Search for a target band gap among crystals that contain molybdenum

We looked for a band gap of 1.201 eV, within 0.030 eV, among 13 crystals that contain molybdenum. One candidate at a time was calculated with HSE06@PBE in GPAW. The crystal structures had been relaxed beforehand with a different method, rVV10.

The table below gives the known mean atomic mass for each candidate.

| candidate | mean atomic mass (u) |
|---|---|
| WMoTe4 (Pmma) | 132 |
| Mo2TeS3 (P3m1) | 69 |
| WMo3Se8 (P-6m2) | 92 |
| W3MoS8 (P-6m2) | 75 |
| WMoTe2Se2 (P3m1) | 115 |
| MoTeSe (P-6m2) | 101 |
| MoTeS (Cm) | 85 |
| MoSe2 (P6_3/mmc) | 85 |
| MoSe2 (R3m) | 85 |
| MoO3 (P2_1/m) | 36 |
| WMoTe4 (P-6m2) | 132 |
| MoS2 (R3m) | 53 |
| WMoTe4 (P-3m1) | 132 |

The search is guided by a trend seen in earlier results for crystals that contain molybdenum. In these, a higher mean atomic mass is mostly accompanied by a smaller band gap. The first candidate was WMoTe4 (P-3m1), with a band gap of 1.113 eV. To raise the result, the next candidate needed a lower mean atomic mass. WMoTe2Se2, with 115 u, gave 0.997 eV. The result for WMoTe2Se2 moved away from the target, against the rule of thumb. So the mean atomic mass is not all that counts. Since the value was below the target, we chose a crystal with a lower mean atomic mass. The choice was MoTeSe, at 101 u, which gave 0.799 eV. With MoTeSe, the result moved away from the target. This shows that the mean atomic mass is not the whole story. To raise the result, the next candidate needed a lower mean atomic mass. MoTeS, with 85 u, gave 1.220 eV. It is therefore the crystal that was looked for. The search required four runs.